# Selecting the strain along [0001] under uniaxial stress for a given volume per atom in Co2NiAg (P3m1)

For Co2NiAg (P3m1), the strain along [0001] under uniaxial stress is to be found at which the volume per atom equals 12.78 Å³ within 0.01 Å³. To this end, a series of calculations is performed in UPET with PET-OMat-S. Runs were possible at -1, -0.5, 0, +0.5 and +1 % only, and the discussion below is confined to these settings.

As a starting point, the calculation at 0 % gives 12.70 Å³. At +1 %, the calculation gives 12.78 Å³. This setting was selected because the preceding value was too low and because stretching a crystal usually gives it more volume. This lies within the tolerance, and the search therefore ends after two runs.